**Crystals that contain ruthenium: screening by longitudinal speed of sound**

This record asks which of 10 crystals that contain ruthenium has a longitudinal speed of sound of 4.85 km/s, to within 0.06 km/s. The longitudinal speed of sound is calculated for one candidate at a time with PET-OMat-S in UPET 0.3.1. For reference, the mean atomic mass of every candidate is given below.

```
candidate    structure  mean atomic mass (u)
Ni3PdRu4Si4         Pm                 66.59
TiTaAlRu          P4mm                 89.22
Co4RuSi10         R-3m                 41.18
Ru3Te5Se            Cm                113.35
Al6NiRu          P-6m2                 40.21
Al3NiCuRu         P3m1                 50.71
Lu2Ru3Si5         Ibam                 79.36
Ta2NiRuSi2        R-3m                 96.31
NiCuRu2           R-3m                 81.09
MnRu3           P4/mmm                 89.54
```

Earlier results for crystals that contain ruthenium show that those with a higher mean atomic mass mostly have a lower longitudinal speed of sound, and this guided the choice of candidates. First candidate: Ni3PdRu4Si4, 6.01 km/s. As the result exceeds the target, the next candidate has a higher mean atomic mass. Ta2NiRuSi2 (96.31 u) yields 4.86 km/s. This crystal is therefore the one sought, and the search ends here.